At which pressure does the lattice parameter a of NbW (Cmmm) come to 3.226 Å, within 0.002 Å? Runs with PBE in GPAW were made to find out. Only the settings 0, 3, 6, 9 and 12 GPa were available for the runs.

The search began at 12 GPa, which gave 3.177 Å. So far the value had been too low. It is known that pressure usually shortens the lattice parameters. On that basis 6 GPa was chosen next, and it gave 3.201 Å. A straight line through the last two runs reached the target at about -0.2 GPa. The nearest setting available, 0 GPa, gave 3.226 Å. With this the target was reached within the tolerance. The search took three runs in total.